Search for the biaxial strain in the (111) plane that gives SrTiO3 (cubic perovskite) a target mean nearest-neighbour distance

The question is at which biaxial strain in the (111) plane the mean nearest-neighbour distance of SrTiO3 (cubic perovskite) reaches 2.097 Å, within 0.001 Å. Calculations with PBEsol in SIESTA 5.4.2 answer it. Calculations can be performed at -0.75, 0, +0.75 and +1.5 % and at no other setting.

The search starts at 0 %. The result is 2.107 Å. The last result was too high. It follows from physics that stretching a crystal usually moves its atoms apart. The search accordingly proceeds to −0.75 %. The run gives 2.098 Å. The condition is fulfilled. No further runs are needed.